Out of 8 crystals of two elements, I wanted one whose effective hole mass came to 0.6 mₑ within 0.1 mₑ. I ran SCAN+rVV10 calculations in VASP, one candidate after another. I started from the band gap values that earlier calculations had produced for the candidates:

| candidate | structure | band gap (eV) |
|---|---|---|
| TeO2 | P4_12_12 | 3.27 |
| GaN | wurtzite | 2.24 |
| CdTe | wurtzite | 0.99 |
| CaF2 | fluorite | 7.90 |
| PdO2 | CdI2 type | 1.23 |
| AlN | rock salt | 5.55 |
| ZnO | wurtzite | 1.14 |
| SiO2 | I-42d | 6.47 |

In earlier results for crystals of two elements, the effective hole mass was mostly larger when the band gap was larger, which I used to pick the next candidate. The first candidate was TeO2, and its effective hole mass came out as 2.8 mₑ. Since the value was too high, I went for CdTe, with a smaller band gap of 0.99 eV. It came out at 0.2 mₑ. A linear estimate from the previous two results put the target at a band gap near 1.34 eV. Next was PdO2, whose band gap of 1.23 eV was the closest left, and it came out at 3.1 mₑ. The result was above the target, so the next candidate needed a smaller band gap. I chose ZnO (1.14 eV), which gave 0.5 mₑ. That was within the tolerance of the target, so this crystal was the one I was looking for.